The search looked for a maximum atomic spin moment of 2.62 μB, within 0.05 μB, among 12 films that contain iron. Each candidate was calculated in turn in SIESTA at the BLYP level. The crystal structures had been relaxed with PBEsol before these calculations. The density of states near the Fermi level of each candidate, known from earlier calculations, was as follows.

```
candidate       crystal structure                    film  DOS within 0.2 eV of the Fermi level (states/eV per atom)
AlFe2Co(110)               P4/mmm                   3.9 Å                                                      0.924
V2MnFe(110)                P4/mmm                   8.0 Å                                                      0.879
MnFe3NiPt(110)               P4mm                   3.6 Å                                                      1.134
FeNiPd(010)                  Imm2                   5.3 Å                                                      1.160
FeCoPt2(110)                 Pmmm                   6.5 Å                                                      1.005
FeCo2NiB2(110)               Fmm2                   7.2 Å                                                      0.900
FeCoNi(100)                  I4mm                   6.1 Å                                                      0.995
FeNi2Pt(110)                 Imma                   4.2 Å                                                      1.056
FePd(110)                  P4/mmm                   7.6 Å                                                      0.962
TiFeSb(110)          half-Heusler                   8.3 Å                                                      0.755
MnFe6(100)                   C2/m                   4.4 Å                                                      1.287
FeCoSi(110)                     –  8 Å, Fe at the surface                                                      0.876
```

Among films that contain iron, a higher density of states near the Fermi level had mostly gone with a larger maximum atomic spin moment in earlier results. The choice was guided by this. The calculation for MnFe3NiPt(110), the starting candidate, gave 3.72 μB. To bring the value down, FeCo2NiB2(110) was calculated next, its density of states near the Fermi level being 0.900 states/eV per atom and thus lower. The result was 2.69 μB. Taking a linear estimate through the two latest results, the target corresponded to a density of states near the Fermi level of about 0.884 states/eV per atom. V2MnFe(110) came nearest with 0.879 states/eV per atom and gave 0.60 μB. After three runs, the search ended without a match. The results so far and the rule that guided the search placed the density of states near the Fermi level of the wanted crystal between 0.879 states/eV per atom and 0.900 states/eV per atom, but none of the untried candidates fell in that range. The closest result was that of FeCo2NiB2(110), at 2.69 μB.